Picking out one of the crystals that contain rhodium by its formation energy

We have 9 crystals that contain rhodium and want one whose formation energy is -0.334 eV/atom, plus or minus 0.030 eV/atom. One candidate at a time, we calculate it with LDA in SIESTA 5.4.2. We can start from what earlier calculations tell us, namely the mean nearest-neighbour distance of each candidate:

| candidate | structure | mean nearest-neighbour distance (Å) |
|---|---|---|
| RhRu3 | Cu3Au type | 2.65 |
| BaRh2As2 | I4/mmm | 2.62 |
| TiRh7 | Fm-3m | 2.66 |
| CoRhSb2O6 | P4mm | 1.99 |
| ZnCdRh4O8 | F-43m | 2.02 |
| TiAlRh2 | P4/mmm | 2.60 |
| Al2RhRu | P4/mmm | 2.56 |
| Al2CuRh | Heusler | 2.55 |
| SrRh2 | cubic Laves | 2.83 |

So for crystals that contain rhodium, the earlier results suggest a rule: when the mean nearest-neighbour distance is larger, the formation energy is mostly higher too. We use that to pick candidates.

Let's begin with CoRhSb2O6. Its formation energy is -1.170 eV/atom. Too low. We go to a larger mean nearest-neighbour distance and take Al2CuRh, whose mean nearest-neighbour distance is 2.55 Å. That gives -0.646 eV/atom. Since that's too low, we look for a larger mean nearest-neighbour distance. For SrRh2 the mean nearest-neighbour distance is 2.83 Å, and the result is -0.305 eV/atom. That meets the target of -0.334 eV/atom within the tolerance, so this crystal is the answer. The search took three runs.